The target here is a density of 8.77 g/cm³ for WSe2 (P6_3/mmc), accepted within 0.02 g/cm³. Runs at different values of the biaxial strain in the (0001) plane are calculated with r2SCAN+rVV10 in VASP until one meets it. The set of settings for which runs can be carried out is fixed to 0, +1.2, +2.4 and +3.6 %.

The starting point is 0 %, and the result there is 9.11 g/cm³. A result that is too high can be corrected with a known relation, namely that stretching a crystal usually lowers its density. Following it, the search continues at +2.4 %, which gives 8.78 g/cm³. That is close enough to the target of 8.77 g/cm³, and the search stops after two runs.